The workflow calculates the density of 12 crystals of space group R-3m, one at a time. It stops when a result lies within 0.20 g/cm³ of 7.21 g/cm³. The calculations use r2SCAN in the unnamed code.

Each candidate's mean atomic mass is available before the search starts. The values are as follows.

```
candidate  mean atomic mass (u)
CoNiSe2                   68.89
NbAuN2                    79.47
Li5Sn2                    38.87
ZrHfS4                    66.33
LaY4P5                    64.94
Al2BiP                    73.48
TaW2C                    140.16
NaZn4Sb2                  75.43
Y2Si                      68.63
InAgO2                    63.67
Co3RuSi8                  41.88
CdPbTe2                  143.70
```

Earlier results for crystals of space group R-3m show that those with a higher mean atomic mass mostly have a higher density. This guides the choice of candidates. The search begins with CdPbTe2, which gives a density of 7.61 g/cm³. The target is lower than this result. The next choice is TaW2C, whose mean atomic mass is lower, at 140.16 u. It gives 16.58 g/cm³. TaW2C breaks the expected tendency. Its result is further from the target than before. The mean atomic mass is therefore not the only factor. Since the value is too high, the next crystal needs a lower mean atomic mass. InAgO2 has a mean atomic mass of 63.67 u. Its calculated value is 7.17 g/cm³. The sought crystal has been found. No further candidates are checked.